Adjustment of the band gap of ZrTiPb2O6 (Pmm2) by variation of shear strain between [001] and [100]

Calculations with PBE in CP2K 2026.2 were used to establish at which shear strain between [001] and [100] the band gap of ZrTiPb2O6 (Pmm2) comes to 2.48 eV, with a tolerance of 0.01 eV. Runs can be carried out at 0, +1.5, +3 and +4.5 % and at no other settings.

An initial calculation at 0 % resulted in 2.29 eV. The first run was made at the extreme end of the available settings, and its result was too low. Only settings on one side therefore remain, and +3 % was taken next. It gave 2.43 eV. From a straight line through the last two points, the target is expected at approximately +4.1 %, so the nearest available setting, +4.5 %, was used next, giving 2.48 eV. This lies within the tolerance, and the search was completed.